Finding the pressure that gives MgTiO3 (P4mm) a desired density

We want to find the pressure at which MgTiO3 (P4mm) has a density of 3.61 g/cm³, to within 0.02 g/cm³, using LDA calculations in VASP. Calculations are available only at the following settings: 0, 2.5, 5 and 10 GPa.

We begin at 0 GPa and obtain 3.41 g/cm³. With the result too low, we can rely on a simple physical fact: pressure raises the density. The setting that this suggests next is 2.5 GPa, and it gives 3.51 g/cm³. Following a straight line through the previous two results leads to about 5.0 GPa, so the next run is at 5 GPa. It gives 3.60 g/cm³. This is close enough to 3.61 g/cm³ to end the search, which took three runs in total.